Pressure as a route to a target band gap in Ge3N4 (P31c)

Which pressure gives Ge3N4 (P31c) a band gap of 3.95 eV, within 0.04 eV, is determined here by calculations with HSE06@PBE in GPAW. The crystal structures had been relaxed with PBEsol before these calculations. Runs could be performed at 0, 4, 8 and 16 GPa and at no other settings.

A first calculation at 0 GPa gives 3.68 eV.

With the first run placed at the extreme end of the range and its result too low, the search could only move in one direction. 4 GPa was therefore tried next, giving 3.93 eV. The result falls within the tolerance, which concluded the search.